We have 10 point defects in crystals that contain mercury and want one whose maximum gap near the Fermi level is 0.459 eV, give or take 0.030 eV. We calculate the maximum gap near the Fermi level for one candidate after another with PBE+D3(BJ) in VASP. We know the change in volume per atom of every candidate from earlier calculations. The table shows them.

```
candidate  crystal structure                                                                defect  change in volume (%)
HgO                   P3_221  N-doped, −0.75% biaxial strain in the (0001) plane, cell of 24 atoms                 -0.09
Hg3AsSe4I             P6_3mc                                             P-doped, cell of 36 atoms                 -0.84
CdHgBr4                P-4m2     Al-doped, +2% biaxial strain in the (001) plane, cell of 24 atoms                 -2.43
Hg2SiO4                 Fddd                                            Ga-doped, cell of 28 atoms                 -0.43
HgIBr                  P-4m2                                                                25% Te                 -0.22
Hg3TeS2                   C2                                            Br-doped, cell of 24 atoms                  1.17
CdHgI4                 P-4m2                                                              12.5% Te                 -2.18
Hg3SeS2                   C2                                             P-doped, cell of 24 atoms                 -1.66
HgS                   P3_221                                            Zn-doped, cell of 24 atoms                 -2.67
CdHgI2Br2              P-4m2                                             S-doped, cell of 24 atoms                 -2.41
```

Among point defects in crystals that contain mercury, a larger change in volume per atom mostly goes with a smaller maximum gap near the Fermi level, judging by earlier results. That guides our choice here.

First up is S-doped CdHgI2Br2. It comes out at 0.928 eV.

Since we're above the target, we try Ga-doped Hg2SiO4, with its larger change in volume per atom of -0.43 %. It gives 0.949 eV.

That goes against the rule of thumb: Ga-doped Hg2SiO4 takes us away from the target. Clearly change in volume per atom isn't the whole story, so we continue. Since we're above the target, we try N-doped HgO, with its larger change in volume per atom of -0.09 %. It gives 0.470 eV.

This crystal fits 0.459 eV, and the search ends here after three runs.